# Finding the pressure for a target change in volume per atom in NaYAg5Ir5 (Cmm2)

We look for the pressure at which NaYAg5Ir5 (Cmm2) has a change in volume per atom of -4.93 %. A deviation of up to 0.30 % is accepted. The calculations use MACE-MPA-0 in MACE 0.3.16. Calculations are available only at 3, 6, 9 and 12 GPa.

The first run is at 3 GPa. It gives -2.66 %.

With the starting setting at the edge of what is available and its result above the target, the search can only proceed in one direction. It moves to 9 GPa, where the calculation returns -6.67 %.

A linear estimate from the last two runs puts the target near 6.4 GPa. The closest setting that can be used is 6 GPa. The run there gives -4.82 %.

The result falls inside the tolerance. The search is complete.